Among 11 crystals of space group P-43m, one with a mean nearest-neighbour distance of 2.046 Å, within 0.030 Å, is sought. Candidates are calculated one at a time with SevenNet-0 in SevenNet 0.13.0.

Each candidate comes with a known mean atomic mass, listed below.

| candidate | mean atomic mass (u) |
|---|---|
| Ga4AsP3 | 56 |
| Sc3InN4 | 38 |
| SiGe7 | 67 |
| SiGe3C4 | 37 |
| Zn4TeSe3 | 78 |
| In4AsP3 | 78 |
| ZnCd3S4 | 66 |
| Al3GaSb4 | 80 |
| BeCu3O4 | 33 |
| Ga4As3P | 67 |
| Al4AsP3 | 34 |

The choice is guided by earlier results for crystals of space group P-43m: where the mean atomic mass is higher, the mean nearest-neighbour distance is mostly larger as well. For ZnCd3S4, the first candidate, the mean nearest-neighbour distance is 2.455 Å. The value is too high, so Sc3InN4 is tried next for its lower mean atomic mass of 38 u. It gives 2.124 Å. This is above the target. A candidate with a lower mean atomic mass should help, and BeCu3O4 has one, at 33 u. Its result is 1.771 Å. A straight line through the last two results puts the target at a mean atomic mass of about 37 u. Of the crystals left, SiGe3C4 comes nearest (37 u), and it gives 1.943 Å. The results so far and the rule that guided the search place the wanted mean atomic mass between 37 u and 38 u, but no untried candidate falls in that range. The closest result, after four runs, was that of Sc3InN4, at 2.124 Å.